Which of the 10 crystals that contain carbon has a band gap of 5.5 eV, give or take 0.1 eV? I checked one candidate at a time with PBE0@PBE calculations in GPAW 26.7.0. All structures had been relaxed beforehand with PBE. The table gives the mean atomic mass, known beforehand, for each candidate.

```json
[
  {"candidate": "Si3Ge2C5", "structure": "Cm", "mean atomic mass (u)": 28.96},
  {"candidate": "SiCO4", "structure": "F-43m", "mean atomic mass (u)": 17.35},
  {"candidate": "Si5GeC6", "structure": "P3m1", "mean atomic mass (u)": 23.76},
  {"candidate": "SiC", "structure": "R-3m", "mean atomic mass (u)": 20.05},
  {"candidate": "SiC", "structure": "zinc blende", "mean atomic mass (u)": 20.05},
  {"candidate": "NaLiC2", "structure": "C2/c", "mean atomic mass (u)": 13.49},
  {"candidate": "Li2CN2", "structure": "I4/mmm", "mean atomic mass (u)": 10.78},
  {"candidate": "ZrSiC2", "structure": "P3m1", "mean atomic mass (u)": 35.83},
  {"candidate": "SiGeSn2C2N8", "structure": "Pm", "mean atomic mass (u)": 33.87},
  {"candidate": "Si10GeC", "structure": "Cm", "mean atomic mass (u)": 30.46}
]
```

For crystals that contain carbon, previous results suggest that the mean atomic mass and the band gap mostly move in opposite directions. Candidates with a higher mean atomic mass should therefore have a smaller band gap, and I chose on that basis.

I started with Si3Ge2C5, which gave 3.0 eV. The value was below the target. Going to a lower mean atomic mass meant SiC (R-3m), at 20.05 u, which gave 1.9 eV. That moved away from the target. So for SiC (R-3m) the mean atomic mass alone doesn't decide it. Since the result was too low, I moved to a crystal with a lower mean atomic mass, Li2CN2 (10.78 u), and got 5.6 eV. That matches the target of 5.5 eV, so the search among the crystals ended here after three runs.